For Y3Al2 (P4_2/mnm), the volume per atom depends on the strain along [001] under uniaxial stress. Runs with PBE in VASP 6.6.1 are used to find where it equals 26.062 Å³, within 0.020 Å³. The settings open to calculation are -1.2, 0, +1.2 and +2.4 %.

The search starts at 0 %, where the value is 25.933 Å³.
The current value is too low. Since stretching a crystal usually gives it more volume, the setting should move accordingly. The next run uses +1.2 %. Its value is 26.071 Å³.
This lies within the tolerance. The search ends here.
By interpolation, a value of precisely 26.062 Å³ corresponds to about +1.12 %.